Task: pick out, from 8 crystals of space group Pmn2_1 that contain germanium, one with a maximum zone-centre phonon frequency without LO shift of 473.4 cm⁻¹ (within 20.0 cm⁻¹). The maximum zone-centre phonon frequency without LO shift comes from PBE runs in VASP, one crystal per run.

Each candidate's volume per atom is already known from earlier work. Here they are.

```
candidate  volume per atom (Å³)
Ni2SiGe                   12.98
TiGeO4                    10.23
NiPdSiGe                  14.46
GeSnO4                    11.15
SiGeO4                     8.88
ZrGeO4                    11.42
Si2Ge3Sn                  24.38
Si3Ge                     21.13
```

Among crystals of space group Pmn2_1 that contain germanium, a larger volume per atom mostly goes with a lower maximum zone-centre phonon frequency without LO shift. We use this to choose the next candidate.

We begin with GeSnO4. It gives 743.1 cm⁻¹. That is too high. So we pick a crystal with a larger volume per atom: Si3Ge, whose volume per atom is 21.13 Å³. It gives 481.0 cm⁻¹. This crystal meets the target of 473.4 cm⁻¹. The search is complete.